### A target effective electron mass among crystals that contain tin

The aim is to find, among 12 crystals that contain tin, one with an effective electron mass of 0.73 mₑ, within 0.03 mₑ. Candidates are calculated one after another with revPBE in SIESTA. Earlier calculations give the minimum direct gap for each candidate, as listed below.

| candidate | minimum direct gap (eV) |
|---|---|
| Si3SnO8 (R3m) | 2.715 |
| Al2Ga2SnO8 (C2/m) | 2.286 |
| SnSiO4 (I-4) | 3.292 |
| ZrSnPb2O6 (P4/mmm) | 2.052 |
| SnO2 (P6_222) | 1.757 |
| Ti2SnPb3O9 (P4/mmm) | 1.807 |
| Sr2HfSnN4 (C2/m) | 0.950 |
| Ba2TiSnO6 (P4/mmm) | 2.232 |
| Si3SnO8 (P2/m) | 2.261 |
| CdSnSeS (Pmm2) | 1.173 |
| CaSnF6 (R-3) | 4.957 |
| TiSnPb2O6 (P4/mmm) | 1.730 |

In crystals that contain tin, as earlier results show, the effective electron mass mostly rises with the minimum direct gap: a larger minimum direct gap goes with a larger effective electron mass. This guides the search. The search starts with Si3SnO8 (R3m), which gives 1.20 mₑ. That is too high, so the next candidate has a smaller minimum direct gap: CdSnSeS, with 1.173 eV. It gives 0.36 mₑ. The last two results, on a straight line, point to a minimum direct gap of about 1.852 eV. Among those left, Ti2SnPb3O9 is closest with 1.807 eV. Its result is 0.75 mₑ. This crystal is the one that was looked for, and the search ends after three runs.